The goal is a crystal with a formation energy of -1.797 eV/atom. A deviation of up to 0.070 eV/atom is accepted. There are 11 crystals of space group P4mm to choose from. We calculate them one by one with rev-vdW-DF2 in VASP 6.6.1.

The following table lists the mean nearest-neighbour distance of the candidates. All values come from earlier calculations.

<table>
<tr><th>candidate</th><th>mean nearest-neighbour distance (Å)</th></tr>
<tr><td>CuSn2SbBr8</td><td>2.7780</td></tr>
<tr><td>Ge4TeSe3</td><td>2.6464</td></tr>
<tr><td>CuSn2SbF8</td><td>2.1960</td></tr>
<tr><td>MgSnO3</td><td>2.0171</td></tr>
<tr><td>CuSn2SbCl8</td><td>2.5953</td></tr>
<tr><td>CuAgSn2</td><td>2.8181</td></tr>
<tr><td>Co3Ni3Pt2</td><td>2.5501</td></tr>
<tr><td>SrSnBr2O2</td><td>2.5334</td></tr>
<tr><td>TaCuRhRu</td><td>2.6297</td></tr>
<tr><td>MgPb3O4</td><td>2.2226</td></tr>
<tr><td>Sc2CoIrO6</td><td>1.9788</td></tr>
</table>

Earlier work on crystals of space group P4mm shows a trend. A larger mean nearest-neighbour distance mostly comes with a higher formation energy. The next candidate is chosen with this in mind.

For Co3Ni3Pt2, the first candidate, the formation energy is -0.065 eV/atom. Too high. The next candidate should have a smaller mean nearest-neighbour distance. Sc2CoIrO6, at 1.9788 Å, gives -1.780 eV/atom. This meets the target of -1.797 eV/atom, so the search ends here.